Finding the biaxial strain in the (100) plane at which BaCaTi2O6 (I-42m) reaches a target minimum direct gap

To find the biaxial strain in the (100) plane at which the minimum direct gap of BaCaTi2O6 (I-42m) is 3.20 eV, within 0.01 eV, I ran a series of calculations with HSE03 in the unnamed plane-wave code. Before these calculations, the structures were relaxed with PBEsol. Bear in mind that the calculations can be set up at 0, +1.2, +2.4 and +3.6 % and at no other settings.

The first setting was 0 %, with a result of 3.28 eV. With the first run at the very end of the range and its value too high, there was just one direction left to go. +1.2 % came next and gave 3.24 eV. From a linear estimate based on the last two runs, the target should lie near +2.4 %, so I went to the nearest available setting, +2.4 %, and got 3.20 eV. Since this lies within the tolerance, the search was complete after three runs.